To find the crystal among 12 crystals of space group P-6m2 whose density is 10.8 g/cm³, within 0.4 g/cm³, the candidates were calculated one by one with MACE 0.3.16 at the MACE-MPA-0 level. The table below lists the known mean atomic mass of all the candidates.

| candidate | mean atomic mass (u) |
|---|---|
| Na6SeC | 29 |
| Nb2VCN2 | 46 |
| ZrHf5N6 | 89 |
| Mg3ZnO4 | 25 |
| ScAlBi2O6 | 59 |
| Ti4AlInC2 | 45 |
| Zn3Pt | 98 |
| HfTaWC | 139 |
| ZnGa2GeO6 | 37 |
| MnFe2Pd | 68 |
| Nb4VN5 | 49 |
| TaMo3N4 | 66 |

For crystals of space group P-6m2, earlier results indicate that a higher mean atomic mass usually goes together with a higher density. This helped in deciding which candidate to try. The first candidate is ScAlBi2O6, whose density comes out as 6.9 g/cm³. This is too low, so the next candidate should have a higher mean atomic mass: Zn3Pt, with a mean atomic mass of 98 u, which gives 10.9 g/cm³. This value is sufficiently close to the target, so this crystal is the one the search was aiming for.